The aim is to find the biaxial strain in the (001) plane for which HfPtSi (Pnma) has a volume per atom of 16.50 Å³, to within 0.04 Å³. Calculations with PBEsol, carried out in VASP 6.6.1, serve this purpose. The set of permitted settings comprises 0, +1.2, +2.4 and +3.6 % and nothing beyond these.

An initial calculation at 0 % yields 15.75 Å³.

It is known that stretching a crystal usually gives it more volume. As the value at this stage is too low, the search proceeds to +2.4 %, which gives 16.24 Å³.

A straight line through the last two runs reaches the target at about +3.7 %. The nearest available setting is +3.6 %, which gives 16.50 Å³.

The value falls within the accepted tolerance, which brings the search to an end after three runs.